The task for Ti3TaSi4 (Pmmm) is to find the share of Si replaced by As that brings its lattice parameter c to 7.4319 Å, within 0.0090 Å, using PBEsol calculations in VASP 6.6.1. Runs can be done at 0, 6.25, 12.5 and 25 % only.

At 6.25 %, the first calculation returns 7.4630 Å. That is too high, and one run does not show which way to move, so a second run goes at 0 %. It gives 7.5571 Å.

The last step moved away from the target, so the search turns to 12.5 % on the opposite side, with 7.4353 Å. Close enough to 7.4319 Å. Done after three runs.